**Which biaxial strain in the (0001) plane gives NiAs (NiAs type) the Fermi velocity we want**

This search looks for the biaxial strain in the (0001) plane that gives NiAs (NiAs type) a Fermi velocity of 5.234 ×10⁵ m/s, within 0.020 ×10⁵ m/s. All runs use LDA in Quantum ESPRESSO 7.5. Only a fixed set of settings is available for runs, namely 0, +0.75, +1.5 and +2.25 %.

The first result, at +0.75 %, is 5.386 ×10⁵ m/s. That is too high, and from one run we cannot tell which way to go, so the second run is at 0 %. It gives 5.533 ×10⁵ m/s. A linear estimate from the last two runs gives about +1.53 %. The nearest setting we can use is +1.5 %, and it gives 5.288 ×10⁵ m/s. Going further in the same direction, the run at +2.25 % gives 5.230 ×10⁵ m/s. That lands within the tolerance, so we are done after four runs. Interpolated between the runs, exactly 5.234 ×10⁵ m/s falls at about +2.198 %.